The aim is to identify, among 11 crystals of four elements, a crystal with a shear modulus within 3.0 GPa of 42.3 GPa. The shear modulus is obtained with SevenNet-0 in SevenNet for a single candidate at a time.

Previous calculations have established the formation energy of all candidates. The values are collected in the table that follows.

| candidate | formation energy (eV/atom) |
|---|---|
| KCo2SbAs (I4mm) | -0.3030 |
| Al3GaCd2S8 (C2) | -0.9142 |
| Zn2Al2CdO6 (R3m) | -1.9872 |
| Cs4Ga3BSe12 (P1) | -0.7435 |
| Ba2Sn3PbO9 (P4/mmm) | -1.9496 |
| KLaRu2O6 (P4/mmm) | -1.7235 |
| Al4AgRhRu2 (R-3m) | -0.6388 |
| Si2GeSnO8 (C2/m) | -2.0747 |
| Co3Rh3WMo (P-4m2) | -0.1328 |
| La2LuY3O9 (Cm) | -3.5086 |
| TiAl2Co2Ni (P-4m2) | -0.0366 |

For crystals of four elements, previous results indicate that the shear modulus is mostly lower where the formation energy is higher. The choice of the next candidate is based on this trend.

Starting with TiAl2Co2Ni, one obtains a shear modulus of 37.6 GPa.

This is too low, so a crystal with a lower formation energy is taken next: Co3Rh3WMo, whose formation energy is -0.1328 eV/atom. It gives 44.3 GPa.

This value agrees with the target of 42.3 GPa within the tolerance, so this crystal is the one sought.